For Li2TaNbO6 (R3), we look for the strain along [1-100] under uniaxial stress at which the volume per atom equals 10.60 Å³ within 0.01 Å³. Each run uses PBEsol in VASP 6.6.1. The calculations cover only the settings 0, +1.5, +3 and +4.5 %.

The first run, at 0 %, gives 10.51 Å³. The value so far is too low. Since stretching a crystal usually gives it more volume, the next run moves to +1.5 %, which gives 10.60 Å³. This lies within the tolerance, and the search ends after two runs.